One candidate at a time, the density of 9 crystals that contain magnesium is calculated with optB88-vdW in CP2K until one lies within 0.200 g/cm³ of 7.065 g/cm³. The table below lists the mean atomic mass, already known, for each candidate.

| candidate | structure | mean atomic mass (u) |
|---|---|---|
| MgRh | CsCl type | 63.6 |
| MgAg2 | C2/m | 80.0 |
| MgBrF | P6_3/mmc | 41.1 |
| MgGaAgPt | F-43m | 99.2 |
| Mg3Au | P6_3/mmc | 67.5 |
| Mg5ZnO6 | P-6m2 | 23.6 |
| BaMg2Si2 | I4/mmm | 48.4 |
| MgS | rock salt | 28.2 |
| MgCdS2 | P4/mmm | 50.2 |

Among crystals that contain magnesium, a higher mean atomic mass has mostly gone with a higher density in earlier results. The choice of candidates follows this trend.

The search opens with MgS, which gives 2.599 g/cm³. With the result too low, Mg3Au is chosen for its higher mean atomic mass of 67.5 u. It yields 5.451 g/cm³. This is too low, so a crystal with a higher mean atomic mass is next: MgAg2, with 80.0 u. It gives 7.122 g/cm³. With this result, the crystal sought has been found.